Screening crystals that contain magnesium for a target band gap

Of 11 crystals that contain magnesium, the aim was to identify one with a band gap of 1.226 eV, to within 0.100 eV. The band gap was obtained with rev-vdW-DF2 in VASP, candidate by candidate. The structures used here had previously been relaxed with r2SCAN. The mean atomic mass of each candidate was already known and is listed in the following table.

| candidate | mean atomic mass (u) |
|---|---|
| MgGeBi2 (I-42d) | 129 |
| MgCo2O4 (Pmmn) | 29 |
| MgZn2Te3 (Cm) | 90 |
| Mg2ScTaO6 (P4/mmm) | 37 |
| MgZn3Te4 (Amm2) | 91 |
| MgF2 (rutile) | 21 |
| LuMg2TaO6 (P4/mmm) | 50 |
| YMg2TaO6 (P4/mmm) | 41 |
| Mg2SiGeN4 (P2_1) | 26 |
| LaMg2TaO6 (P4/mmm) | 46 |
| SrMgTi2O6 (I4mm) | 30 |

Earlier results for crystals that contain magnesium showed that those with a higher mean atomic mass mostly had a smaller band gap, and this guided the choice of candidates. The first candidate was MgGeBi2, whose band gap came out as 0.000 eV. To bring the value up, the search moved to a lower mean atomic mass: MgZn3Te4, with 91 u, gave 1.145 eV. The search was complete when MgZn3Te4 gave 1.145 eV, meeting the target of 1.226 eV after two runs.